Let's find a crystal among 9 crystals that contain indium whose minimum direct gap is 2.337 eV, within 0.070 eV. We run PySCF 2.15.1 with PBEsol0 on one candidate at a time. The geometry of each crystal comes from an earlier relaxation with PBEsol.

The mean atomic mass is known for each crystal on the list:

```
candidate	mean atomic mass (u)
GaInS2 (Pmn2_1)	62.17
InCuTe2 (I-42d)	108.39
InP (zinc blende)	72.90
ScAlIn2N4 (P3m1)	44.70
In4SbAs3 (P3m1)	100.73
Ga3InAs4 (P-4m2)	77.96
AlIn3As3P (P3m1)	78.40
ScGaIn2N4 (P3m1)	50.04
Ga3InP4 (P-4m2)	55.99
```

To choose the next candidate, we lean on earlier results for crystals that contain indium, which show that those with a higher mean atomic mass mostly have a smaller minimum direct gap.

The first candidate is Ga3InAs4, which gives 1.491 eV.

As the result falls short of the target, ScGaIn2N4, with a lower mean atomic mass of 50.04 u, is calculated next and gives 2.205 eV.

A straight line through the last two results puts the target at a mean atomic mass of about 44.88 u. Of the crystals left, ScAlIn2N4 comes closest with 44.70 u, and it gives 2.588 eV.

Here is where the search stops. The rule that guided us, together with everything computed so far, puts the mean atomic mass we need somewhere between 44.70 u and 50.04 u, and none of the remaining candidates lies in that range. The nearest result came from ScGaIn2N4, with 2.205 eV, compared with the target of 2.337 eV.